The Fermi velocity of CoSi2 (fluorite) is to be brought to 7.589 ×10⁵ m/s, within 0.009 ×10⁵ m/s, by adjusting the pressure. Each setting is calculated with PBEsol using FLEUR MaX-R8.1. The structures used had previously been relaxed with r2SCAN. Calculations are available only at the following settings: 0, 1.5, 3, 4.5 and 6 GPa.

The first run, at 0 GPa, gives 7.546 ×10⁵ m/s. With the first value too low at an end of the available range, all remaining settings lie on one side of it. Next comes 3 GPa, at which the result is 7.636 ×10⁵ m/s. Drawing a straight line through the last two results gives about 1.4 GPa for the target. The run is made at 1.5 GPa, the nearest available setting, and yields 7.592 ×10⁵ m/s. This is within the tolerance, and the search ends after three runs.